**Finding the pressure at which GaInCu2S4 (I-42m) reaches the wanted minimum direct gap**

For GaInCu2S4 (I-42m), I look for the pressure at which the minimum direct gap comes to 1.18 eV, within 0.02 eV, using mBJ in VASP. The geometries are those relaxed with HSE06, a separate step with another method. I can run the calculations at 0, 1.5, 3, 4.5 and 6 GPa and at no other settings.

The first result, at 3 GPa, is 1.06 eV.

That falls short of the target, but one run alone does not show which way to go. At 4.5 GPa I get 1.15 eV.

The last step goes the right way but not far enough, so I move on to 6 GPa. It gives 1.19 eV.

This lies within the tolerance, so I stop the search.